Task: among 14 crystals that contain yttrium, find one whose minimum direct gap is 3.372 eV, within 0.100 eV. The minimum direct gap comes from PBEsol calculations in Quantum ESPRESSO 7.5, done one at a time. The formation energy of each candidate is known from earlier calculations:

| candidate | structure | formation energy (eV/atom) |
|---|---|---|
| YTaO4 | I-4m2 | -3.270 |
| YScO3 | C2/m | -3.557 |
| LaYSe3 | P3m1 | -1.852 |
| La2YAl3O9 | Cmmm | -3.374 |
| Y2SiGeO7 | Cm | -3.005 |
| YNbSi2O8 | I-4 | -2.969 |
| Y2Sc2InN5 | Cm | -1.509 |
| YCu3Te3 | R-3 | -0.476 |
| YAl2InO6 | Cm | -2.812 |
| YSc2Al3N6 | C2 | -1.522 |
| YSc2AlN4 | C2/m | -1.698 |
| KYTi2O6 | Amm2 | -3.111 |
| YGaInN3 | C2/m | -0.554 |
| YAlIn2N4 | Pmm2 | -0.584 |

The search relies on a trend seen in earlier results for crystals that contain yttrium. Those with a higher formation energy mostly have a smaller minimum direct gap.

The search starts with YSc2Al3N6, which gives 1.635 eV. That is too low, so the next candidate has a lower formation energy: KYTi2O6, with -3.111 eV/atom. It gives 2.760 eV. The result is below the target. A crystal with a lower formation energy is next, YScO3 at -3.557 eV/atom, and it gives 3.837 eV. By a linear estimate from the last two results, the target lies near a formation energy of -3.364 eV/atom. The closest candidate left is La2YAl3O9 (-3.374 eV/atom). It gives 3.434 eV. That matches the target of 3.372 eV, so this is the crystal sought. The search stops here.